## Finding the biaxial strain in the (001) plane at which In2Ag (I4/mcm) reaches a given volume per atom

I looked for the biaxial strain in the (001) plane at which the volume per atom of In2Ag (I4/mcm) comes to 22.70 Å³, within 0.02 Å³, using r2SCAN in VASP. We can only run the calculations at -0.8, 0, +0.8 and +1.6 %.

At +0.8 %, the first run gives 22.63 Å³. The value so far is too low. Since stretching a crystal usually gives it more volume, the next run was +1.6 %, which gave 22.69 Å³. This meets the target of 22.70 Å³ within the tolerance, and the search stops after two runs.